# Finding the pressure at which KCoF3 (P4/mmm) reaches a set lattice parameter a

Using PBEsol in GPAW, runs at several settings of pressure are made until the lattice parameter a of KCoF3 (P4/mmm) lies within 0.004 Å of 3.950 Å. Only the following settings are available: 0, 1.5, 3, 4.5 and 6 GPa.

The first run, at 0 GPa, gives 4.011 Å. So far the result is too high, and pressure usually shortens the lattice parameters. This points to 3 GPa as the next setting. It gives 3.969 Å.

From the last two runs, a linear estimate gives about 4.4 GPa. Of the settings available, 4.5 GPa is nearest: 3.950 Å. Here the result meets the target of 3.950 Å within the tolerance, and the search is finished.